Worked exercise: screening crystals of space group Pm-3m that contain carbon for a given density

The exercise asked which of 11 crystals of space group Pm-3m that contain carbon had a density of 8.218 g/cm³, within 0.400 g/cm³. The density was calculated with PBEsol in VASP 6.6.1, one candidate at a time. Before any runs were made, the mean atomic mass of every candidate was available, and the table listed it.

| candidate | mean atomic mass (u) |
|---|---|
| MgSc3C | 34 |
| CaC6 | 16 |
| HfTa3C4 | 96 |
| GaCd3C | 84 |
| Hf3WC4 | 96 |
| ZrHf3C4 | 84 |
| ErRh3C | 98 |
| Ti3TlC | 72 |
| ZrV3C4 | 37 |
| Mn3InC | 58 |
| La3YC | 104 |

Among crystals of space group Pm-3m that contain carbon, earlier results showed that the density was mostly higher where the mean atomic mass was higher. The search followed this trend.

A first run was made for HfTa3C4, giving 14.238 g/cm³.

Being too high, the result led to the choice of Mn3InC, a crystal with a lower mean atomic mass of 58 u, which yielded 8.421 g/cm³.

The result was within the tolerance of the target, which identified this crystal as the one sought.